# Solution: choosing among crystals that contain gallium by band gap

Using WC in SIESTA 5.4.2, we calculate the band gap of 16 crystals that contain gallium one by one until we find a band gap of 1.41 eV within 0.10 eV. We did not relax the structures again, since they had already been relaxed with PBE. As a guide we use the mean atomic mass, known for all candidates and listed below.

```json
[
  {"candidate": "Sc2AlGaIn2N6", "structure": "Pmm2", "mean atomic mass (u)": 41.7},
  {"candidate": "Al2GaAsN2", "structure": "P2_1", "mean atomic mass (u)": 37.8},
  {"candidate": "GaIn3O6", "structure": "R32", "mean atomic mass (u)": 51.0},
  {"candidate": "Ga2In2Te3Se", "structure": "Fmm2", "mean atomic mass (u)": 103.9},
  {"candidate": "YAlGaN3", "structure": "P2_1", "mean atomic mass (u)": 37.9},
  {"candidate": "Zn3AlGa2Tl3O12", "structure": "Cm", "mean atomic mass (u)": 55.6},
  {"candidate": "ZnGaTlO4", "structure": "R3m", "mean atomic mass (u)": 57.6},
  {"candidate": "ScAl3Ga2N6", "structure": "P3m1", "mean atomic mass (u)": 29.1},
  {"candidate": "GaAlSb2", "structure": "Cm", "mean atomic mass (u)": 85.1},
  {"candidate": "ScGaIn2N4", "structure": "P3m1", "mean atomic mass (u)": 50.0},
  {"candidate": "Mn2GaAg4Sn", "structure": "R-3m", "mean atomic mass (u)": 91.2},
  {"candidate": "AlGa5N6", "structure": "P31m", "mean atomic mass (u)": 38.3},
  {"candidate": "Al2Ga2InAs5", "structure": "Cm", "mean atomic mass (u)": 68.3},
  {"candidate": "Ba2GaSbO6", "structure": "P4/mmm", "mean atomic mass (u)": 56.2},
  {"candidate": "GaAlP2", "structure": "R3m", "mean atomic mass (u)": 39.7},
  {"candidate": "Al2GaPN2", "structure": "P2_1", "mean atomic mass (u)": 30.4}
]
```

Previous results for crystals that contain gallium indicate that the band gap is mostly smaller when the mean atomic mass is higher. That helps us choose among the candidates. Starting with ScAl3Ga2N6, we find a band gap of 2.76 eV. The value exceeds the target, so Ba2GaSbO6, with a higher mean atomic mass of 56.2 u, comes next and gives 0.00 eV. A linear estimate from the last two points suggests a mean atomic mass near 42.4 u. The closest remaining candidate is Sc2AlGaIn2N6, at 41.7 u, which gives 1.40 eV. This is the crystal that meets the target of 1.41 eV, so the search is complete.